This search looks for the biaxial strain in the (0001) plane that gives AuPt (R-3m) a Fermi velocity of 7.9 ×10⁵ m/s, within 0.1 ×10⁵ m/s. All runs use r2SCAN in the unnamed plane-wave code. These calculations start from structures that had already been relaxed with PBEsol. Runs can only be done at the following settings: -1.6, -0.8, 0, +0.8 and +1.6 %.

At +1.6 %, the first calculation gives 6.3 ×10⁵ m/s.
With the first run at one end of the range and its value too low, the remaining choices all lie on one side. Running +0.8 % gives 6.7 ×10⁵ m/s.
A linear estimate from the last two runs gives about −1.60 %. The nearest setting we can use is −1.6 %, and it gives 7.8 ×10⁵ m/s.
With that, the result is inside the tolerance and no further runs are needed.